Selecting a crystal with a set band gap from crystals of space group Cmmm

The search covers 8 crystals of space group Cmmm and looks for a band gap of 1.99 eV within 0.08 eV. Each candidate is calculated in turn with WC in Quantum ESPRESSO 7.5. All calculations use structures relaxed earlier with PBEsol. Each candidate is listed with its known mean atomic mass:

| candidate | mean atomic mass (u) |
|---|---|
| SnSiO4 | 35 |
| Fe2PdPt | 103 |
| CoCu | 61 |
| SiGeO4 | 27 |
| Fe2NiPt | 91 |
| ZrGeO4 | 38 |
| NbBiO4 | 61 |
| Al8CuIr2Ru | 64 |

In earlier results on crystals of space group Cmmm, mean atomic masses and band gaps mostly move in opposite directions, a higher mean atomic mass going with a smaller band gap. The search relies on this. First, Fe2NiPt is calculated. Its band gap is 0.00 eV. The result lies below the target, so the search moves to a lower mean atomic mass. ZrGeO4, at 38 u, gives 1.34 eV. Since the value is too low, the next candidate is SiGeO4, whose mean atomic mass is lower (27 u). Result: 3.00 eV. From a straight line through the last two runs, the target lies near a mean atomic mass of 34 u. SnSiO4 (35 u) is nearest among the rest and gives 2.05 eV. With this crystal the target 1.99 eV is met, and the search ends after four runs.